## Locating a given maximum atomic spin moment among crystals that contain manganese

The aim was to find which of 8 crystals that contain manganese had a maximum atomic spin moment of 3.980 μB, within 0.050 μB. The maximum atomic spin moment was calculated with LDA (VWN) in FLEUR for one candidate at a time. The crystal structures had been relaxed beforehand with LDA.

For each candidate, the density of states near the Fermi level obtained in earlier calculations is listed in the table that follows.

\begin{tabular}{lr}
\hline
candidate & DOS within 0.2 eV of the Fermi level (states/eV per atom) \\
\hline
MnCdTe2 (P-3m1) & 0.7 \\
Mn2AuPd (Heusler) & 0.7 \\
Mn2NiAuO4 (Pmmm) & 0.5 \\
Mn2Co4SiSb (R-3m) & 0.7 \\
TiMn2AuO4 (Pmmm) & 0.2 \\
Mn2CoAuO4 (Pmmm) & 0.4 \\
Mn2Co4GeSb (R-3m) & 0.6 \\
VMn2AuO4 (Pmmm) & 0.5 \\
\hline
\end{tabular}

Earlier work on crystals that contain manganese had shown a general tendency for a higher density of states near the Fermi level to accompany a smaller maximum atomic spin moment, and the search followed this tendency. Mn2Co4GeSb was calculated first, and its maximum atomic spin moment was found to be 2.996 μB. Being too low, the result led to the choice of TiMn2AuO4, a crystal with a lower density of states near the Fermi level of 0.2 states/eV per atom, which yielded 4.153 μB. The value lay above the target, so the search moved to a higher density of states near the Fermi level. For Mn2CoAuO4, with 0.4 states/eV per atom, the calculation gave 3.958 μB. The crystal that met the target was Mn2CoAuO4, with 3.958 μB, found after three runs.